The change in volume per atom of LaS (rock salt) should come to -5.84 % (tolerance 0.20 %). The pressure is varied, and each setting is calculated with PBEsol in VASP 6.6.1. We can set up runs at 1.5, 3, 4.5 and 6 GPa and at no other setting.

At 1.5 GPa the result is -1.60 %.
With the first run at the end of the range and the result too high, the search can only go one way. 4.5 GPa comes next and gives -4.44 %.
Drawing a straight line through the two latest results points to roughly 6.0 GPa. At 6 GPa, the nearest setting, the value is -5.70 %.
Target reached, and the search ends after three runs.

The table gives every run from this search, in order of execution.

| pressure (GPa) | change in volume (%) |
|---|---|
| 1.5 | -1.60 |
| 4.5 | -4.44 |
| 6 | -5.70 |